Target: a maximum atomic spin moment of 7.02 μB, within 0.20 μB, among 16 crystals of space group Cmcm that contain phosphorus. Candidates were calculated one by one with PBE+U in VASP 6.6.1. For each candidate, the volume per atom from earlier calculations is as follows:

| candidate | volume per atom (Å³) |
|---|---|
| GaNi2PO6 | 12.4 |
| EuRu2PC | 15.4 |
| Mg2CrPO6 | 12.6 |
| EuRu2BP | 15.9 |
| VPO4 | 11.3 |
| EuNi5AsP2 | 14.0 |
| MnCuPO4 | 11.2 |
| Sr2Gd2Pd5P5 | 19.5 |
| Eu2LuNi2P3 | 19.1 |
| GdCo5As2P | 13.9 |
| Mn2SbPO6 | 13.8 |
| Ni2BiPO6 | 12.4 |
| EuNi5P3 | 13.5 |
| CrCd2PO6 | 15.3 |
| LiVPO4 | 10.5 |
| EuCo3Ni2P3 | 13.3 |

Going by earlier results for crystals of space group Cmcm that contain phosphorus, candidates with a larger volume per atom should mostly have a larger maximum atomic spin moment, so the choice is made on that basis.

1. We began with VPO4, which gives 1.91 μB.
2. That is too low, so next is a crystal with a larger volume per atom: EuRu2BP, at 15.9 Å³. It gives 6.62 μB.
3. Too low. A larger volume per atom should help, so Eu2LuNi2P3 (19.1 Å³) comes next, giving 6.70 μB.
4. Since the value falls short, we chose Sr2Gd2Pd5P5, with a larger volume per atom of 19.5 Å³, and obtained 6.91 μB.

The search ends with Sr2Gd2Pd5P5, which gives 6.91 μB, after four runs in all.